This search looked for the share of As replaced by Sb that brought the density of GaAs (zinc blende) to 5.171 g/cm³, with a tolerance of 0.010 g/cm³, using PBE in VASP 6.6.1. The set of settings at which runs could be made was restricted to 0, 25, 50, 75 and 100 %.

The first run, at 25 %, gave 5.137 g/cm³. Being too low, the first result alone did not indicate which way to move. A second run at 0 % gave 5.057 g/cm³.

Since the last change went in the wrong direction, the next run was placed at 50 % instead. It gave 5.204 g/cm³. Between the neighbouring settings 25 % and 50 % the result crossed the target of 5.171 g/cm³, but neither setting gave a value within the tolerance, so no setting was found. The closest was 50 % at 5.204 g/cm³. On a straight line between the two results, the target was reached at about 38 %.